Finding the biaxial strain in the (010) plane that gives Si3Ge4Sn (Amm2) the wanted density

Using GFN1-xTB in tblite 0.8.0, we look for the biaxial strain in the (010) plane at which Si3Ge4Sn (Amm2) has a density of 4.390 g/cm³, give or take 0.007 g/cm³. Calculations are only available at the following settings: -3, -2, -1 and 0 %.

Our first run is at 0 % and gives 4.245 g/cm³. With the value too low at this point, the physics helps: stretching a crystal usually lowers its density. Following that, the next setting is −1 %, which gave 4.295 g/cm³.

The linear estimate from the last two runs is about −2.9 %. The nearest setting we can use is −3 %, and it gives 4.389 g/cm³. That is within the tolerance, so the search stops here.